**GaIn5N6 (Pmm2): setting the mean nearest-neighbour distance by changing the biaxial strain in the (001) plane**

This search looks for the biaxial strain in the (001) plane at which the mean nearest-neighbour distance of GaIn5N6 (Pmm2) comes to 2.127 Å, within 0.001 Å. Each run uses PBE in the unnamed code. Only the values 0, +1.5, +3 and +4.5 % can be sampled in the calculations.

A first run at +4.5 % yields 2.135 Å.

The last value was too high. It is known that stretching a crystal usually moves its atoms apart. This points to +3 % as the next setting. The run gave 2.127 Å. This result lies close enough to the target of 2.127 Å. The search stops after two runs.